Target: a Fermi velocity of 3.636 ×10⁵ m/s ± 0.030 ×10⁵ m/s for CoNi3 (R-3m). Setting varied: biaxial strain in the (0001) plane. Method: r2SCAN in VASP 6.6.1. Crystal structures were taken from earlier PBEsol relaxations. Runs are available only at -1.5, 0, +1.5 and +3 %.

Run 1 at +1.5 %: 3.294 ×10⁵ m/s.
This is too low, and one run does not show which way to go, so a second run is made at 0 %. It gives 3.472 ×10⁵ m/s.
From the last two runs, a straight line places the target at roughly -1.4 %, so the nearest available setting, -1.5 %, is run next and gives 3.629 ×10⁵ m/s.
The search is complete after three runs, since this value is within the tolerance.